## Tuning the Poisson's ratio of ZnO (wurtzite) by share of Zn replaced by Cd

At which share of Zn replaced by Cd does the Poisson's ratio of ZnO (wurtzite) reach 0.4287, within 0.0030? Calculations with r2SCAN in the unnamed code answer this. Runs are possible only at the following settings: 0, 33.3, 50, 83.3 and 100 %.

The search starts at 50 %, with a result of 0.4018. Too low. With one run the direction is unknown, so a second run is made at 33.3 %: 0.3918. A linear estimate through the last two results gives about 95 %. Nearest available is 100 %: 0.4272. The target is met at 100 % with 0.4272, after three runs.